Among 11 crystals of two elements, which has a maximum zone-centre phonon frequency without LO shift of 121 cm⁻¹, within 20 cm⁻¹? We calculate the maximum zone-centre phonon frequency without LO shift for one candidate after another with WC in GPAW. Values of mean nearest-neighbour distance for the candidates, known from earlier calculations, are given in the table.

| candidate | structure | mean nearest-neighbour distance (Å) |
|---|---|---|
| TiN | rock salt | 2.11 |
| CoH | rock salt | 1.83 |
| CdAg | CsCl type | 2.87 |
| RbCl | P6_3/mmc | 3.21 |
| LaB6 | Pm-3m | 1.85 |
| GaSb | wurtzite | 2.64 |
| PdSe | NiAs type | 2.63 |
| Li2O | antifluorite | 2.01 |
| LaAl6 | Pm-3m | 2.68 |
| ScN | rock salt | 2.23 |
| SrCl2 | Pnnm | 2.88 |

Among crystals of two elements, a larger mean nearest-neighbour distance mostly goes with a lower maximum zone-centre phonon frequency without LO shift, according to earlier results. The search uses this rule.

For ScN, the first candidate, the calculation gives 311 cm⁻¹.

This result is too high. A crystal with a larger mean nearest-neighbour distance is tried next. That is PdSe, with a mean nearest-neighbour distance of 2.63 Å. It gives 190 cm⁻¹.

The line through the two most recent results reaches the target near a mean nearest-neighbour distance of 2.86 Å. We take CdAg (2.87 Å) and obtain 138 cm⁻¹.

This crystal is the one sought, and the search ends.